Sought: the thickness of a film with (11-20) faces at which KBrO3 (R3m) has a minimum direct gap of 4.554 eV, within 0.010 eV. Calculations with r2SCAN in the unnamed code. Structures were relaxed beforehand with PBE. Only the settings 9.1, 12.1, 15.1 and 18.1 Å are available for runs.

Run 1 at 12.1 Å: 4.686 eV. Too high. One run does not show which way to go, so a second run at 9.1 Å: 4.763 eV. Wrong way. Run at 15.1 Å on the opposite side gives 4.558 eV. That matches 4.554 eV within tolerance, and the search stops here, after three runs.

Below are all runs, in the order they were made.

```
thickness (Å)  minimum direct gap (eV)
12.1                             4.686
9.1                              4.763
15.1                             4.558
```